The question here concerns ZrO2 (fluorite): for what pressure is its volume per atom equal to 10.69 Å³, within 0.02 Å³? I address it with PBE, as implemented in GPAW. Calculations are available only at the following settings: 0, 3, 6 and 9 GPa.

The run at 3 GPa, with which I began, gives 10.93 Å³. It is known that pressure lowers the volume per atom. With the current value too high, this points me towards 6 GPa, where the result is 10.80 Å³. Drawing a straight line through the two most recent points, I expect the target at about 8.5 GPa. The nearest setting I can use is 9 GPa, giving 10.69 Å³. With this result inside the tolerance, no further runs are needed. The search took three runs.